# NaTlSb2Se4 (C2/m) with the strain along [001] under uniaxial stress varied to match a required volume per atom

We wanted to find the strain along [001] under uniaxial stress at which the volume per atom of NaTlSb2Se4 (C2/m) came to 26.45 Å³, within 0.01 Å³, and answered this with PBEsol calculations in VASP. Calculations were limited to the settings -1, 0, +1 and +2 %.

Starting at 0 %, we found 26.54 Å³.

At this stage the value was too high. It is known that stretching a crystal usually gives it more volume. The search therefore continued with -1 %, and the result was 26.45 Å³.

The value was within the tolerance of the target, which ended the search.